Candidates for a given minimum direct gap among crystals of space group Imm2

The question addressed is which of 10 crystals of space group Imm2 has a minimum direct gap of 0.44 eV, within 0.10 eV. The minimum direct gap is calculated one candidate at a time with LDA in VASP 6.6.1. Relaxation of the crystal structures was carried out earlier with PBE.

Known values of the mean atomic mass are available for every candidate, as listed here.

```
candidate  mean atomic mass (u)
ZnCd4Se5                     91
Al7As6P                      48
Hf3Ti3N8                     57
AlB2N3                       15
ZnCd4S5                      68
Zr3Hf3N8                     66
Si4GeSn                      51
Si5Ge                        36
NbAlO4                       31
Zn5TeSe3S                    72
```

Among crystals of space group Imm2, a higher mean atomic mass has mostly been found together with a smaller minimum direct gap in earlier results. The choice of the next candidate is guided by this. A first calculation was made for ZnCd4S5, giving 0.89 eV. That is too high, so the next candidate should have a higher mean atomic mass: Zn5TeSe3S, with a mean atomic mass of 72 u. It gives 0.75 eV. Since the result was too high, ZnCd4Se5 was chosen next for its higher mean atomic mass of 91 u. A value of 0.31 eV was obtained. The search has been concluded without a match. On the basis of the results obtained so far and the rule used to guide the search, the wanted crystal is expected to have a mean atomic mass between 72 u and 91 u, but none of the untried candidates falls in that range. The closest result, 0.31 eV, was obtained for ZnCd4Se5.